From 12 crystals that contain manganese, a crystal is to be identified whose mean nearest-neighbour distance is 2.596 Å, within 0.030 Å. The mean nearest-neighbour distance is obtained one candidate at a time from SevenNet-l3i5 calculations in SevenNet.

The table below lists the mean atomic mass of each candidate, which is already known.

```
candidate	structure	mean atomic mass (u)
TiMnO3	R-3	30.2
MnNi6Pt	P4/mmm	75.3
CaMn2Sb2	P-3m1	78.7
MnFe2Ni3	P2/m	57.1
MnFeNiPt	Pmmm	91.1
MnAlCoNi	P4mm	49.9
MnAu3	Cu3Au type	161.5
Sr2TiMnO6	P4/mmm	37.4
Mn3Ge	Cu3Au type	59.4
TiMnGa2	Cmmm	60.6
NaMnP	P4/nmm	36.3
MnAlCoCu	P4mm	51.1
```

The choice is guided by earlier results for crystals that contain manganese: where the mean atomic mass is higher, the mean nearest-neighbour distance is mostly larger as well.

For MnNi6Pt, the first candidate, the calculation gives 2.491 Å.

The result lies below the target. The next choice is therefore MnFeNiPt, whose mean atomic mass of 91.1 u is higher. Its result is 2.599 Å.

This crystal therefore satisfies the condition, and the search ends after two runs.